Search over shear strain between [1-100] and [0001] for a target effective hole mass in Al2GaN3 (P6_3mc)

Using PBE in ABINIT, the shear strain between [1-100] and [0001] is varied until the effective hole mass of Al2GaN3 (P6_3mc) lies within 0.003 mₑ of 0.793 mₑ. Only the settings 0, +1.8, +3.6 and +5.4 % were available for the runs.

The first run, at 0 %, gives 0.807 mₑ. Starting at the edge of the range produced a result that was too high. The search therefore continues on the one remaining side with +3.6 %, for which the calculation gives 0.786 mₑ.

From a linear estimate through the last two runs, the target lies near +2.4 %, so the next run is at +1.8 %, the closest setting available. It gives 0.801 mₑ. None of the settings meets the tolerance. The results for +1.8 % and +3.6 %, which are neighbours, lie on either side of 0.793 mₑ. Closest is +3.6 % with 0.786 mₑ, and linear interpolation between the two places the target near +2.8 %.